# Target band gap in crystals of space group P-4m2

Using PBE in SIESTA 5.4.2, the band gap is calculated for candidates from 10 crystals of space group P-4m2 in turn until one lies within 0.200 eV of 2.537 eV. All structures had previously been relaxed with LDA.

For each candidate, the mean atomic mass is available in advance:

```json
[
  {"candidate": "ZrHf4TiSi2O16", "mean atomic mass (u)": 49},
  {"candidate": "TaAlO4", "mean atomic mass (u)": 45},
  {"candidate": "LuTaO4", "mean atomic mass (u)": 70},
  {"candidate": "ScTaO4", "mean atomic mass (u)": 48},
  {"candidate": "La2Co3AuSi4", "mean atomic mass (u)": 76},
  {"candidate": "La2Mn3AuSi4", "mean atomic mass (u)": 75},
  {"candidate": "La2Fe3AuSi4", "mean atomic mass (u)": 75},
  {"candidate": "Hf4TiWSi2O16", "mean atomic mass (u)": 52},
  {"candidate": "Hf4TiSi2SnO16", "mean atomic mass (u)": 50},
  {"candidate": "LaTaO4", "mean atomic mass (u)": 64}
]
```

The candidates are crystals of space group P-4m2. For such crystals of space group P-4m2, earlier results link a higher mean atomic mass with a smaller band gap in most cases. The choice relies on this link.

The first calculation, for Hf4TiWSi2O16, yields a band gap of 0.000 eV. The result is too low, so the next candidate has a lower mean atomic mass: ScTaO4, at 48 u. It gives 2.540 eV. The result matches the target of 2.537 eV within the tolerance, so this crystal is the one sought.